The mean nearest-neighbour distance of SiGe3 (C2/m) should come to 2.4106 Å, within 0.0020 Å. The question is which biaxial strain in the (100) plane achieves this, and PET-OMAD-S calculations in UPET 0.3.1 settle it. The calculations could be run only at -1.6, -0.8, 0, +0.8 and +1.6 %.

At 0 %, the first calculation yields 2.3915 Å.

A known effect guides the next step: stretching a crystal usually moves its atoms apart. The value so far is too low. So the search moves to +1.6 %. That run gives 2.4107 Å. This meets the target closely enough, and the search ends.